# Matching a desired volume per atom within a set of crystals of space group R3m

The question here is which of 12 crystals of space group R3m has a volume per atom of 13.5 Å³, to within 0.8 Å³. I calculated the volume per atom of the candidates one after another with rVV10, using the unnamed code.

I list below the mean atomic mass of each candidate, which is known in advance.

```
candidate    mean atomic mass (u)
GeSn5C4                        71
TiHgSnTe4                     125
Si4Ge4Pb3C3                    76
ZnAl2P2I2                      62
TiZnSnTe4                     106
ZnIn2P2Br2                     74
Ge2BiSbTe5                    124
Zn3GeO4                        42
B2TeC                          40
ZnIn2P2I2                      87
InBiTe3                       141
ZnIn2P2Cl2                     61
```

For crystals of space group R3m, previous results indicate that the volume per atom is mostly larger when the mean atomic mass is higher. This guided my selection.

I started the search with ZnIn2P2Br2, whose volume per atom came out as 28.6 Å³. The value exceeds the target. I therefore chose a candidate with a lower mean atomic mass, namely B2TeC (40 u), and obtained 13.1 Å³. This matches the target of 13.5 Å³ within the tolerance, so the search ended here after two runs.